We search 10 crystals that contain lanthanum for a density of 5.59 g/cm³, with a tolerance of 0.07 g/cm³. Candidates are calculated one by one using PET-OMAD-S in UPET 0.3.1. The following table gives the known mean atomic mass for each candidate.

\begin{tabular}{lr}
\hline
candidate & mean atomic mass (u) \\
\hline
LaAg2PS4 (C2/m) & 64.2 \\
La2Se3 (P-3m1) & 102.9 \\
LaAgSO (P4/nmm) & 73.7 \\
La7Ni3 (P6\_3mc) & 114.8 \\
LaSc2 (cubic Laves) & 76.3 \\
La2CdGe (Amm2) & 115.7 \\
LaIn (CsCl type) & 126.9 \\
LaCu2Si2 (Fmmm) & 64.4 \\
KLaTiSnO6 (F-43m) & 44.1 \\
LaScAs2 (P4/mmm) & 83.4 \\
\hline
\end{tabular}

Within crystals that contain lanthanum, earlier results show that the density is mostly higher when the mean atomic mass is higher. Candidates are chosen with this in mind.

The search begins with LaSc2, which gives 4.33 g/cm³. The result falls short of the target. We pick a crystal with a higher mean atomic mass, La7Ni3 at 114.8 u, and obtain 7.23 g/cm³. Drawing a straight line through the last two results gives a mean atomic mass of about 93.0 u for the target. Next, then, is LaScAs2 (83.4 u), with 5.56 g/cm³. This crystal meets the target of 5.59 g/cm³, and the search stops here.